### Transverse speed of sound across crystals of space group R3 that contain oxygen: finding a match to the target

The question is which of 11 crystals of space group R3 that contain oxygen has a transverse speed of sound of 3.55 km/s, within 0.06 km/s. The transverse speed of sound is calculated for one candidate at a time with MACE-MPA-0+D3(BJ) in MACE 0.3.16. Here are the values of volume per atom for the candidates, all from earlier calculations:

| candidate | volume per atom (Å³) |
|---|---|
| LiTaNbAgO6 | 11.70 |
| Mg2SiSnO6 | 10.11 |
| LuAl2GaO6 | 9.95 |
| LuAl3O6 | 9.55 |
| LaGaIn2O6 | 12.82 |
| YSc2InO6 | 12.79 |
| LaGaBi2O6 | 14.88 |
| Li2TaAsO6 | 10.37 |
| LuAlGa2O6 | 10.21 |
| Li2TiTeO6 | 10.04 |
| Li4Ta3NbO12 | 10.61 |

In earlier results for crystals of space group R3 that contain oxygen, those with a larger volume per atom have mostly had a lower transverse speed of sound, and this guides the choice here.

1. The search begins with LaGaIn2O6, for which the transverse speed of sound is 2.80 km/s.
2. The result is too low, so a crystal whose volume per atom is smaller comes next. That is Li4Ta3NbO12 (10.61 Å³), which gives 3.53 km/s.

This crystal fits the requirement, so no further candidates need to be checked.